A wanted volume per atom for CdPbSe2 (P4mm) by adjusting the pressure

The aim is the pressure at which CdPbSe2 (P4mm) has a volume per atom of 28.08 Å³, to within 0.20 Å³. Calculations use rVV10 in the unnamed code. The choice is limited to 0, 1, 2 and 4 GPa, since calculations are possible at these settings and at no others.

The first run, at 0 GPa, gives 28.94 Å³.

It is known that pressure lowers the volume per atom. Because the current value is too high, the next run used 1 GPa and obtained 27.96 Å³.

Since the result is within the tolerance, the search ends.

Interpolating between the runs places exactly 28.08 Å³ near 0.88 GPa.